For 10 crystals that contain tantalum, PBEsol calculations in VASP 6.6.1 determine the formation energy one crystal at a time until one matches -1.35 eV/atom within 0.09 eV/atom. The table below lists the mean atomic mass of each candidate, which is already known.

```
candidate    structure  mean atomic mass (u)
TiTa2N3         I4/mmm                 75.30
Ta3Nb2Si3C2       Imm2                 83.69
Zr2HfTaO8        I-42m                 55.82
TaNb2Al7Cu          Cm                 56.29
Ta2MoO8           Cmm2                 53.26
Hf2TaC            Imm2                137.49
TaInS2        P6_3/mmc                 89.97
Ta2MnSnO8         C2/m                 55.29
Ta3NbC4           Cmmm                 85.47
Zr3Ta2CN4       I4/mmm                 70.36
```

Earlier results for crystals that contain tantalum show that those with a higher mean atomic mass mostly have a higher formation energy. This guides the choice among the candidates.

1. The search begins with Zr2HfTaO8, which gives -3.28 eV/atom.
2. The result falls short of the target. We pick TaInS2, with a higher mean atomic mass of 89.97 u, and obtain -0.94 eV/atom.
3. A straight line through the last two results puts the target at a mean atomic mass of about 83.99 u. Among the remaining candidates, Ta3Nb2Si3C2 comes nearest (83.69 u), and it gives -0.21 eV/atom.
4. The result for Ta3Nb2Si3C2 moves away from the target, against the rule of thumb, so the mean atomic mass is not all that counts. To bring the value down, the next candidate is Zr3Ta2CN4, with a lower mean atomic mass of 70.36 u. It gives -1.40 eV/atom.

This crystal meets the target, and the search ends.